The question is which of 9 crystals that contain nitrogen has a band gap of 3.6 eV, to within 0.1 eV. Candidates are calculated one after the other with HSE06 in VASP. Before these calculations, all structures had been relaxed with PBEsol. The mean atomic mass of each candidate needs no new calculation. It is given in the table below.

| candidate | mean atomic mass (u) |
|---|---|
| GaAl3N4 (Pm-3m) | 25.8 |
| Ga2InN3 (P-3m1) | 49.4 |
| YScBN3 (Imm2) | 31.1 |
| ScInN2 (R-3m) | 46.9 |
| ZnGa6SiN8 (Pm) | 39.0 |
| Mn3SnN (Pm-3m) | 59.5 |
| YAl5N6 (P3m1) | 25.7 |
| YSc4In3N8 (Pm) | 45.3 |
| Si2Ge3SnN8 (Pm) | 36.1 |

Earlier results for crystals that contain nitrogen show that the mean atomic mass and the band gap mostly move in opposite directions. This trend guides the choice of candidates.

First, GaAl3N4 is examined. Its band gap is 3.3 eV. The result is below the target. Moving to a lower mean atomic mass leads to YAl5N6, whose mean atomic mass is 25.7 u. The calculation gives 3.7 eV. This crystal meets the target of 3.6 eV within the tolerance. Two runs were needed in total.